# Search among crystals that contain indium for a target minimum direct gap

This search determines which of 15 crystals that contain indium reaches a minimum direct gap of 1.976 eV within 0.090 eV. The minimum direct gap is obtained with HISS+SOC in the unnamed plane-wave code, for one candidate per run. Structures used in these calculations had been relaxed with r2SCAN.

Candidates and their known mean atomic mass:

```
candidate           mean atomic mass (u)
GaIn3Sb4 (Pmm2)                      113
In5Sb2As3 (Imm2)                     104
GaIn3As4 (Pmm2)                       89
In2AsP (P3m1)                         84
Ga3In2P5 (I-4m2)                      59
AlGa3InN5 (R3m)                       42
Ga2InAs2P (P3m1)                      73
AlGa3InAs5 (R3m)                      73
In2SbAs (Pmn2_1)                     107
GaIn3P4 (Pmm2)                        67
Ga3In2Sb5 (I-4m2)                    105
In2AgAsSe2 (I-4m2)                    95
In3BiS6 (P2_1/m)                      75
AlGa3InSb5 (R3m)                      96
Ga3In2N5 (I-4m2)                      51
```

Among crystals that contain indium, a higher mean atomic mass has mostly gone with a smaller minimum direct gap in earlier results. The next candidate is chosen on this basis. Candidate 1: AlGa3InSb5. Calculated minimum direct gap: 0.455 eV. To raise the result, Ga3In2P5 is chosen, whose mean atomic mass is lower (59 u). Its value is 2.267 eV. Assuming a linear relation between the last two points gives 65 u. The remaining candidate closest to this in mean atomic mass is GaIn3P4 (67 u). Its value is 1.916 eV. This crystal is the one sought, and the search ends.